We have 8 crystals of space group Pm-3m. We want one whose volume per atom is 11.81 Å³, give or take 0.60 Å³. The volume per atom comes from PBE calculations in the unnamed code, one crystal after another.

We already have the mean atomic mass for all candidates. They are listed here.

```
candidate  mean atomic mass (u)
Ge4Se3S                   69.94
Pd4C                      87.54
Sn4Se3S                   92.98
Pb4Se3S                  137.22
Lu4SeS3                  109.38
Y4BiSb3                  116.24
Sc3InN4                   38.21
Sc3PbB                    70.58
```

Earlier results for crystals of space group Pm-3m give a useful rule. A higher mean atomic mass mostly comes with a larger volume per atom. So the mean atomic mass guides the choice. The first candidate is Sc3PbB. Its volume per atom comes out at 20.55 Å³. Above the target. Next candidate: Sc3InN4, with a lower mean atomic mass of 38.21 u. Result: 11.90 Å³. This is the crystal we wanted. It took two runs.